Pressure and the density of ZrTiPb2O6 (P4/mmm)

This section determines the pressure at which ZrTiPb2O6 (P4/mmm) has a density of 8.211 g/cm³, within 0.020 g/cm³, using MACE-MPA-0 in MACE. Runs are restricted to 0, 2.5, 5, 7.5 and 10 GPa, and no intermediate settings can be computed.

Starting at 0 GPa, the calculation yields 7.875 g/cm³. Because pressure raises the density, a value that is too low calls for a move toward 5 GPa. The run there gives 8.102 g/cm³. From a linear estimate through the last two runs, the target lies at about 7.4 GPa. The closest setting, 7.5 GPa, gives 8.209 g/cm³. That is close enough to 8.211 g/cm³, so the search stops after three runs.